The task is to find a number of layers for Ge2SeS (Pmc2_1). At that number of layers, the band gap should be 1.07 eV, within 0.02 eV. Calculations with LDA in SIESTA 5.4.2 answer this. These calculations used fixed structures. They had been relaxed earlier with rVV10. The settings at which a calculation may be performed are restricted to 1, 2, 3 and 4 layers.

A first calculation at 4 layers gives 0.91 eV.

The first run used a setting at one end of the range. Its result was too low. Only settings on one side remain. The next run uses 3 layers. It gives 1.06 eV.

The target is met within the tolerance. That ends the search after two runs.